Let's find the biaxial strain in its plane at which the minimum direct gap of GeSe (single layer) hits 3.35 eV, within 0.01 eV. We use VASP 6.6.1 with HSE06 for each run. The crystal structures were relaxed beforehand with PBE, and these calculations start from those structures. The list of possible settings is short: -1, -0.5, 0, +0.5 and +1 %. Nothing outside that list can be run.

First we try 0 %. The result is 3.30 eV. That falls short of the target. Since one run can't show the direction, we also try +1 %, which gives 3.25 eV. A straight line through the last two runs reaches the target at about −1.00 %. The nearest setting we can use is −1 %, and it gives 3.35 eV. That is within the tolerance, and the search stops after three runs.